**On the choice of pressure for a specified volume per atom in CoAg (R-3m)**

We determine the pressure for which the volume per atom of CoAg (R-3m) comes to 13.307 Å³, within 0.050 Å³, by a sequence of calculations with EAM in LAMMPS. At settings other than 0, 3, 6, 9 and 12 GPa, no runs could be done.

A first run is made at 0 GPa. It gives 14.296 Å³. It is known that pressure lowers the volume per atom. With the current value too high, the search therefore moves to 6 GPa, where the result is 13.784 Å³. A straight line through the last two runs reaches the target at about 11.6 GPa. The nearest available setting is 12 GPa, which gives 13.342 Å³. This lies within the tolerance, and the search ends after three runs.

For reference, the complete sequence of runs is given below.

```
pressure (GPa),volume per atom (Å³)
0,14.296
6,13.784
12,13.342
```